In this example we have 9 crystals that contain mercury and want to find one whose effective hole mass is 0.31 mₑ, within 0.01 mₑ. The effective hole mass is calculated for one candidate at a time, using r2SCAN in the unnamed plane-wave code. The band gap of each candidate is already known from earlier calculations, and the table below lists it.

| candidate | band gap (eV) |
|---|---|
| Mg2Hg2TeSe2S (Pm) | 0.4 |
| Mg2CdHg3O6 (C2/m) | 1.8 |
| AlGaHgSe4 (I-4) | 1.8 |
| MgZnHgTe3 (P3m1) | 0.8 |
| Mg2CdHg2Te5 (C222_1) | 1.0 |
| Mg2CdHg2Te5 (C222) | 1.0 |
| Na4Zn3HgAs4 (I-42m) | 0.4 |
| MgHgS2 (P3m1) | 1.2 |
| Mg2Cd2HgTe3Se2 (C2) | 1.4 |

We can let earlier results guide the search. Among crystals that contain mercury, those with a larger band gap have mostly also shown a larger effective hole mass.

We begin with Mg2Hg2TeSe2S, whose effective hole mass comes out as 0.20 mₑ. To bring the value up toward the target, we pick a crystal with a larger band gap, namely MgZnHgTe3 with 0.8 eV. It yields 0.19 mₑ. For MgZnHgTe3 the rule of thumb fails, since the value moved away from the target. We keep in mind that the band gap is not all that counts and continue. Since the result is too low, the next candidate should have a larger band gap. Mg2CdHg2Te5 (C222_1), at 1.0 eV, gives 0.23 mₑ. Estimate by straight line: band gap ≈ 1.4 eV. Next Mg2Cd2HgTe3Se2 (1.4 eV): 0.31 mₑ. We have found a suitable crystal: Mg2Cd2HgTe3Se2, with 0.31 mₑ, after four runs in total.